Which strain along [110] under uniaxial stress gives La2AsN (P4/mmm) a density of 6.56 g/cm³? The tolerance is 0.01 g/cm³. Runs with PBEsol+D3 in SIESTA settle this. Only the settings -1.2, 0, +1.2 and +2.4 % are available for runs.

The first run, at 0 %, gives 6.51 g/cm³. The value so far is too low. It is known that stretching a crystal usually lowers its density. The next setting is chosen on the side this points to. That setting is -1.2 %. It gives 6.56 g/cm³. This is close enough to the target. No further runs are needed.